This section searches 11 crystals that contain iron for a crystal with a shear modulus of 49.7 GPa, to within 3.0 GPa. Each candidate in turn is calculated in MACE with MACE-MPA-0. As a starting point, the volume per atom of each candidate is taken from earlier calculations and shown in the table.

<table>
<tr><th>candidate</th><th>structure</th><th>volume per atom (Å³)</th></tr>
<tr><td>MnFe5Ge2Sn2</td><td>Cm</td><td>15.076</td></tr>
<tr><td>Fe3Cu5</td><td>P4mm</td><td>12.022</td></tr>
<tr><td>In2Fe3Mo3</td><td>R-3m</td><td>15.186</td></tr>
<tr><td>FeAsO4</td><td>Cmcm</td><td>12.325</td></tr>
<tr><td>MnFe2Ni5</td><td>C222</td><td>11.463</td></tr>
<tr><td>Fe3Ni3Pt2</td><td>P4mm</td><td>12.748</td></tr>
<tr><td>Fe2Co4SiPb</td><td>R-3m</td><td>12.714</td></tr>
<tr><td>FeNiB</td><td>Cm</td><td>8.937</td></tr>
<tr><td>Fe3Co2Ni7</td><td>Pmmm</td><td>11.203</td></tr>
<tr><td>Nb8FeCoSi2</td><td>P422</td><td>16.210</td></tr>
<tr><td>Mg2FeB6</td><td>C2/m</td><td>8.813</td></tr>
</table>

Earlier results for crystals that contain iron show that those with a larger volume per atom mostly have a lower shear modulus. This trend guides the choice of candidates. We begin with FeNiB, which gives 113.5 GPa. Above the target as it is, this result calls for a crystal with a larger volume per atom. The choice falls on Fe3Ni3Pt2, with 12.748 Å³, which gives 83.8 GPa. The result lies above the target. The next candidate therefore has a larger volume per atom, namely In2Fe3Mo3 at 15.186 Å³, and gives 24.2 GPa. With the last value too low, MnFe5Ge2Sn2 is taken next, as its volume per atom (15.076 Å³) is smaller. The calculation yields 47.0 GPa. This crystal is the one sought, and the search ends after four runs.